Target formation energy: a search over crystals that contain aluminium

Among 14 crystals that contain aluminium, which reaches a formation energy of -2.71 eV/atom to within 0.10 eV/atom? Calculations with SevenNet 0.13.0 at the SevenNet-l3i5 level, one crystal at a time, decide it. The volume per atom of each candidate is known from earlier calculations and listed below.

| candidate | volume per atom (Å³) |
|---|---|
| ScZnAlO4 (Imma) | 10.989 |
| MgZrAlRu (F-43m) | 17.317 |
| ZnAlCu12Bi2 (P-6m2) | 14.436 |
| YAl2InN4 (P2/m) | 11.107 |
| Lu2YAlO6 (P4/mmm) | 14.466 |
| TiAl3Ni2 (P-3m1) | 13.555 |
| YSc2AlO6 (P-6m2) | 12.588 |
| LuYAl2O6 (P2_1/c) | 12.213 |
| ScAl2GaO6 (R3) | 9.738 |
| Al3GaInAs5 (Cm) | 24.843 |
| Al3GaSb4 (P-43m) | 30.111 |
| AlInTe2 (R-3m) | 29.332 |
| Al5GaAs5P (P3m1) | 18.383 |
| Y2AlN3 (Immm) | 12.908 |

Earlier results for crystals that contain aluminium show that those with a larger volume per atom mostly have a higher formation energy, which guides the choice.

First up is YAl2InN4: -0.82 eV/atom.

Above the target, hence ScAl2GaO6 next, whose volume per atom of 9.738 Å³ is smaller. Result: -2.81 eV/atom.

This lies close enough to the target of -2.71 eV/atom, which makes this crystal the answer.